The aim here is to find the strain along [001] under uniaxial stress that gives Ge (diamond) a volume per atom of 24.231 Å³ within 0.020 Å³. All calculations were done with PET-OMat-S in UPET 0.3.1. Only -2, -1, 0, +1 and +2 % can be used as settings.

I started at +1 %, which gives 24.104 Å³.

The value so far is too low. Since stretching a crystal usually gives it more volume, I moved to +2 %, which gave 24.223 Å³.

The run at +2 % gives 24.223 Å³, which meets the target of 24.231 Å³.